Looking among crystals of three elements for a given effective electron mass

The target is an effective electron mass of 0.207 mₑ, within 0.030 mₑ, and the candidates are 12 crystals of three elements. Calculations with revPBE in GPAW 26.7.0 are run for one of them at a time. The geometry of each crystal comes from an earlier relaxation with PBE. Before choosing, we list the minimum direct gap of each candidate, which earlier calculations have already provided.

```
candidate  structure  minimum direct gap (eV)
HfTiS4         P-4m2                      0.4
CdSnF6           R-3                      4.0
Zr3HfS8        P-4m2                      0.8
MgHfO3          C2/m                      4.1
BaSnF6           R-3                      5.7
Si7SnC8           Pm                      1.6
Zr3HfS8        I-42m                      1.1
CaLiAs         P-62m                      1.3
HfTiO4            Pc                      2.9
GaIn3O6           R3                      1.3
AlIn3O6           R3                      1.7
Al4As3P         Pmm2                      1.5
```

Earlier results for crystals of three elements show that those with a larger minimum direct gap mostly have a larger effective electron mass, and this guides the choice.

We start with HfTiO4, which gives 2.059 mₑ. We are above the target, so we move to a smaller minimum direct gap and take HfTiS4 (0.4 eV). The result is 0.153 mₑ. If we draw a straight line through the last two results, the target falls at a minimum direct gap of roughly 0.5 eV. The closest candidate left is Zr3HfS8 (P-4m2), at 0.8 eV, which yields 0.197 mₑ. With this crystal the target of 0.207 mₑ is met, and the search ends after three runs.